Here we search 9 crystals of space group R3m for an effective hole mass of 0.825 mₑ within 0.020 mₑ. We run LDA calculations in GPAW, one candidate after the other. The structures used here had already been relaxed with another method, PBEsol. The following table gives the minimum direct gap for each candidate, as obtained in earlier calculations.

| candidate | minimum direct gap (eV) |
|---|---|
| MgZnSe2 | 1.45 |
| YAgTeS | 1.53 |
| SiGe4SnN8 | 1.97 |
| NaCNO | 4.36 |
| NbCu3Se3S | 1.82 |
| GaAlP2 | 1.76 |
| ZrSiGe4N8 | 1.86 |
| HfSiGe4N8 | 1.93 |
| Tl3AsS3 | 0.65 |

The search is guided by a trend seen in earlier results for crystals of space group R3m, where a larger minimum direct gap mostly goes with a larger effective hole mass.

We start with NbCu3Se3S. Its effective hole mass is 0.568 mₑ. To bring the result up, we pick a crystal with a larger minimum direct gap, namely SiGe4SnN8 at 1.97 eV. The calculation gives 0.820 mₑ. SiGe4SnN8 meets the target with 0.820 mₑ, after two runs.